Reaching a target band gap in ZnTe (zinc blende) by adjusting the biaxial strain in the (110) plane

At what biaxial strain in the (110) plane does the band gap of ZnTe (zinc blende) come to 1.83 eV, within 0.01 eV? Calculations with GLLB-SC in GPAW answer this. Before these calculations, all structures were relaxed with PBEsol. The available settings are limited to 0, +0.5, +1 and +1.5 %.

The first run, at 0 %, gives 2.10 eV.

The value from the first run, made at one end of the range of settings, is too high. The remaining candidates all lie on one side of it. Taking +1 % next, we get 1.92 eV.

From a straight line through the previous two runs, the estimate is about +1.50 %. The next run is at +1.5 %, as near to it as we can get, giving 1.83 eV.

This is close enough to the target, and no further runs are needed.